## Crystals that contain lithium: screening by mean nearest-neighbour distance

The mean nearest-neighbour distance of 11 crystals that contain lithium is calculated one by one with PET-OMAD-S in UPET until one comes to 3.024 Å within 0.050 Å. For every candidate the mean atomic mass is available beforehand:

```
candidate   structure  mean atomic mass (u)
LiGeBO4           I-4                    22
LiAuSn2         P-3m1                   110
LiPb        CsCl type                   107
LiBeAs         P4/nmm                    30
LiTaO3         P6_322                    47
Li8TiO6           R-3                    13
LiVCu2S4        P-42m                    39
LiNiH2         P4/mmm                    17
Li2TlBiCl6      Fm-3m                    64
LiInSe         P4/mmm                    67
LiCuBr2        Pmn2_1                    58
```

Among crystals that contain lithium, a higher mean atomic mass has mostly gone with a larger mean nearest-neighbour distance in earlier results. The choice of the next candidate relies on this, within crystals that contain lithium only. First candidate: LiBeAs, giving 2.418 Å. Too low: the search moves to a higher mean atomic mass, choosing LiInSe (67 u). The result is 2.636 Å. The next candidate, LiPb, has a higher mean atomic mass of 107 u and gives 3.039 Å. This crystal is the one sought, and the search ends after three runs.